This search looked among 8 point defects in crystals that contain nitrogen for one with a maximum gap near the Fermi level of 1.35 eV, within 0.09 eV. Candidates were calculated one after another using PBEsol in the unnamed plane-wave code. Before the search, the distance to the site's neighbours of each candidate was already known from earlier calculations:

| candidate | crystal structure | defect | mean distance to neighbours (Å) |
|---|---|---|---|
| Al2GaInN4 | P-42m | Si-doped, cell of 32 atoms | 2.322 |
| AlN | wurtzite | Si-doped, cell of 48 atoms | 1.785 |
| Al2Ga4P5N | C2 | Pb-doped, cell of 36 atoms | 2.425 |
| Sc3Ga2InN6 | Cm | O-doped, cell of 24 atoms | 2.263 |
| YSc2InN4 | I4/mmm | Hf-doped, cell of 32 atoms | 2.266 |
| CdSiN2 | Pna2_1 | O-doped, cell of 32 atoms | 1.747 |
| ScAl2GaN4 | Pm | Mg-doped, +3% biaxial strain in the (010) plane, cell of 32 atoms | 2.077 |
| AlAsN2O | Cc | Cd-doped, cell of 30 atoms | 2.140 |

For point defects in crystals that contain nitrogen, earlier results indicated that the maximum gap near the Fermi level is mostly smaller where the distance to the site's neighbours is larger. This was used to pick candidates. The search started from Si-doped Al2GaInN4, which gave 0.78 eV. The value fell short of the target, so the search moved to a smaller distance to the site's neighbours, taking O-doped Sc3Ga2InN6 (2.263 Å). It gave 1.37 eV. The value was within the tolerance, so this crystal was taken as the result of the search.